The goal is an elastic constant C12 of 141 GPa, within 2 GPa, for La2O3 (P-3m1), and the setting we vary is the pressure. All runs use PBEsol in Quantum ESPRESSO. Runs are only possible at the following settings: 0, 2, 4, 6 and 8 GPa.

The search begins at 4 GPa, where the value is 149 GPa. The value is too high, and one run cannot show which direction helps, so we add a run at 0 GPa, giving 131 GPa.

From a straight line through the previous two points, the target should lie at roughly 2.2 GPa. Running at the nearest setting, 2 GPa, gives 140 GPa. That is close enough to the target of 141 GPa, and no further runs are needed.